**Tuning the volume per atom of InSe (P6_3/mmc) by strain along [11-20] under uniaxial stress**

Which strain along [11-20] under uniaxial stress gives InSe (P6_3/mmc) a volume per atom of 28.58 Å³, within 0.01 Å³? Runs with LDA in CP2K settle it. No setting other than -1, -0.5, 0, +0.5 and +1 % can be run.

Starting point: −0.5 %, giving 28.38 Å³. The value so far is too low. Since stretching a crystal usually gives it more volume, the next setting is 0 %, which gives 28.45 Å³.

From a straight line through the last two points, the target lies at about +0.93 %. At +1 %, the nearest available setting, the run gives 28.57 Å³. That meets the target 28.58 Å³ within the tolerance. Search complete after three runs.